**LiCl (rock salt): adjusting share of Cl replaced by Br to reach a given refractive index**

The aim is to find the share of Cl replaced by Br at which LiCl (rock salt) has a refractive index of 1.80 to within 0.01, using r2SCAN in the unnamed plane-wave code. Only 0, 25, 50, 75 and 100 % can be used as settings for the runs.

At 50 % the result is 1.74. Too low, but a single run gives no direction, so we added a run at 75 %. It gives 1.76. Right direction, not far enough: the run at 100 % yields 1.79. With 1.79 at 100 %, the target of 1.80 is met after three runs.

For reference, the table below gives every run in the order it was made.

| share replaced (%) | long-wavelength refractive index |
|---|---|
| 50 | 1.74 |
| 75 | 1.76 |
| 100 | 1.79 |